We want the thickness of a film with (010) faces at which HfPtSi2 (Pmn2_1) has a surface energy of 1.994 J/m², to within 0.010 J/m², and we find it with PBEsol calculations in VASP 6.6.1. Only 5.7, 11.4, 17.1 and 22.8 Å are available as settings for the runs.

To begin with, a run at 5.7 Å gives 1.747 J/m². The opening run sat at one end of the range of settings, and its value was too low. With only one direction left to explore, we move to 17.1 Å, which produces 2.022 J/m².

With the target caught between 5.7 Å and 17.1 Å, 11.4 Å is the natural next step. It gives 1.988 J/m². This is close enough to the target of 1.994 J/m², and the search stops.